# Which of the crystals that contain lutetium has the wanted Debye temperature

The search covers 13 crystals that contain lutetium and seeks a Debye temperature of 360 K, within 10 K. Each step is one MACE-MPA-0 calculation in MACE. Each candidate's mean nearest-neighbour distance, as found in earlier calculations, is given in the table.

| candidate | mean nearest-neighbour distance (Å) |
|---|---|
| LuAlGa2O6 (R3) | 1.9512 |
| Lu2CdS4 (spinel) | 2.6138 |
| LuNbO4 (Pmc2_1) | 2.0549 |
| Lu4NbAlO10 (Cc) | 1.9357 |
| LuSc5Ta2O14 (C2) | 2.0333 |
| LuGaGe (P-6m2) | 2.6391 |
| LuGa3O6 (R3) | 1.9741 |
| LuAg (CsCl type) | 3.0901 |
| Lu2ScAlO6 (P-6m2) | 2.0096 |
| LuTa2AlO8 (P2) | 1.9455 |
| Lu2ScTaO7 (Ama2) | 2.0511 |
| GdLuO3 (P3m1) | 2.2587 |
| LuScO3 (R-3c) | 2.0266 |

The choice uses a trend from earlier results for crystals that contain lutetium: where the mean nearest-neighbour distance is larger, the Debye temperature is mostly lower.

For GdLuO3, the first candidate, the Debye temperature is 280 K.

Since the value is too low, the next candidate has a smaller mean nearest-neighbour distance: Lu2ScAlO6, with 2.0096 Å. Result: 473 K.

A straight line through the last two results puts the target at a mean nearest-neighbour distance of about 2.1554 Å. Of those left, LuNbO4 (2.0549 Å) is nearest and gives 422 K.

After three runs, the search ends without a match. The results so far and the rule that guided the search put the wanted mean nearest-neighbour distance between 2.0549 Å and 2.2587 Å, but no untried candidate falls in that range. The closest result was that of LuNbO4, at 422 K.